### Finding the biaxial strain in the (001) plane that gives ZrZn4As2P2 (P4/mmm) its target mean nearest-neighbour distance

We want the biaxial strain in the (001) plane at which the mean nearest-neighbour distance of ZrZn4As2P2 (P4/mmm) comes to 2.5010 Å, give or take 0.0007 Å. Calculations with SevenNet-l3i5 in SevenNet should tell us. Keep in mind that the calculations can only be done at -1, 0, +1 and +2 %.

Our first run is at 0 %. It comes out at 2.4925 Å.

So far the result is too low. We know that stretching a crystal usually moves its atoms apart, so that points to +2 % as the next setting. It gives 2.5015 Å.

Good enough: it is inside the tolerance band around 2.5010 Å, so no further runs are needed.